Goal: among 12 crystals that contain lutetium, find one with a formation energy of −2.57 eV/atom within 0.10 eV/atom. The formation energy is computed with PBE in CP2K for one candidate after another. Earlier calculations give the volume per atom for each candidate, as follows.

| candidate | structure | volume per atom (Å³) |
|---|---|---|
| LuScB2O6 | R-3 | 10.92 |
| LuTi2S4I | P4/mmm | 25.31 |
| LuAlBi2O6 | R3 | 16.33 |
| Lu2VAsO8 | I-4m2 | 13.13 |
| Lu2TaNbO8 | I-4m2 | 14.35 |
| Lu3CoPt2Bi3 | Imm2 | 24.07 |
| Lu2Zr2O7 | Fd-3m | 13.03 |
| Lu2ScAlO6 | P4/mmm | 11.42 |
| La2LuAlO6 | Cm | 14.98 |
| LuNbO4 | I4_1/amd | 14.38 |
| LuTl3 | Cu3Au type | 27.34 |
| LaLuO3 | C2/m | 15.11 |

For crystals that contain lutetium, earlier results link a larger volume per atom to a higher formation energy in most cases. That guided which candidate I took.

The first candidate is Lu2ScAlO6, with a formation energy of −2.96 eV/atom.

The value lies below the target, which points to a larger volume per atom. The next candidate is Lu2VAsO8, with 13.13 Å³, and it yields −2.59 eV/atom.

That is within tolerance of the target, so this is the crystal the search was for.